# Screening crystals of space group P-3m1 by maximum atomic spin moment

Which of 12 crystals of space group P-3m1 has a maximum atomic spin moment of 1.763 μB, within 0.090 μB? We calculate the maximum atomic spin moment for one candidate at a time, using PBE in VASP 6.6.1.

Before we begin, it helps to see what is known. Earlier calculations give the following mean nearest-neighbour distances for the candidates.

\begin{tabular}{lr}
\hline
candidate & mean nearest-neighbour distance (Å) \\
\hline
FeNi3Si2 & 2.341 \\
FeNi2O3 & 2.123 \\
Fe5Pt & 2.541 \\
ScNiAu2O4 & 2.052 \\
Nb2CrWN4 & 2.165 \\
Ti2CrCN2 & 2.109 \\
Co3Cu2 & 2.353 \\
MnCo2RuGe2 & 2.473 \\
Fe5Pd & 2.541 \\
Co3B & 2.128 \\
MnNiSb2 & 2.658 \\
Li2CoNiO4 & 1.999 \\
\hline
\end{tabular}

Among crystals of space group P-3m1, a larger mean nearest-neighbour distance has mostly gone with a larger maximum atomic spin moment in earlier results. This helps us decide which candidate to try.

We start the search with ScNiAu2O4 and obtain 0.889 μB.

Too low. To bring the value up, we move to a larger mean nearest-neighbour distance. The next candidate is FeNi3Si2 with 2.341 Å, and it gives 1.019 μB.

The result falls short of the target. So we look for a larger mean nearest-neighbour distance and take MnCo2RuGe2, with 2.473 Å. Its result is 3.121 μB.

A linear estimate from the last two results points to a mean nearest-neighbour distance of about 2.388 Å. Among the remaining crystals, Co3Cu2 is closest at 2.353 Å, and it yields 1.713 μB.

That is close enough to 1.763 μB, and the search ends with this crystal.